We wish to know the strain along [010] under uniaxial stress at which the density of Zr3Ti3C2N4 (Cm) comes to 6.13 g/cm³, give or take 0.01 g/cm³. Calculations with PET-MAD-S 1.6, carried out in UPET, will settle the question. Runs are available at 0, +1, +2 and +3 % only, so the answer must be sought among these settings.

The opening run is made at 0 %, and it returns 6.19 g/cm³.

As the current value is too high and stretching a crystal usually lowers its density, the search moves to +2 %. This gives 6.13 g/cm³. That result is close enough to the target of 6.13 g/cm³, and the search ends after two runs.